The density of states near the Fermi level of crystals that contain iridium and a search for a target value

This part looks for a crystal among 11 crystals that contain iridium whose density of states near the Fermi level is 0.332 states/eV per atom, with a tolerance of 0.030 states/eV per atom. Candidates are calculated one after the other with r2SCAN+rVV10, using VASP 6.6.1. Before these calculations, the crystal structures were relaxed with r2SCAN, which is another method.

The table below lists the known mean atomic mass for each of the candidates.

```
candidate          mean atomic mass (u)
Al3Ir (R-3m)                      68.29
IrMo (Pmma)                      144.09
TiAlIr4 (F-43m)                  140.62
PtIrSi2 (Pmn2_1)                 110.87
CoIrSi2 (Pmn2_1)                  76.83
GaNiIrBi (Pmn2_1)                132.40
Al6Cu2Ir (P2/m)                   53.47
MnIr (Cmmm)                      123.58
PtIr (Cmmm)                      193.65
Sc2Ir (I4/mcm)                    94.04
PdIrGe (P4/nmm)                  123.76
```

Among crystals that contain iridium, a higher mean atomic mass has mostly been found together with a higher density of states near the Fermi level in earlier results, so this helped decide which candidate to try next. The search starts with Sc2Ir, which gives 1.073 states/eV per atom. Since the result is above the target, a crystal with a lower mean atomic mass is chosen next. This is Al6Cu2Ir, whose mean atomic mass is 53.47 u, and it gives 0.312 states/eV per atom. This result is close enough to the target of 0.332 states/eV per atom, so the search ends with this crystal after two runs.